At which pressure does the mean nearest-neighbour distance of C (P6_3/mmc) come to 1.423 Å, within 0.001 Å? LDA calculations in SIESTA 5.4.2 were used to find out. Runs were restricted to 0, 2, 4 and 8 GPa.

The search started at 8 GPa, which gave 1.419 Å. It was known that pressure usually brings the atoms closer together. As the current value was too low, the search moved to 2 GPa, which gave 1.425 Å. A straight-line estimate through the last two results gave roughly 4.0 GPa. Rounded to the nearest available setting, 4 GPa, this yielded 1.423 Å. The run at 4 GPa gave 1.423 Å, which met the target of 1.423 Å. In total, three runs were needed.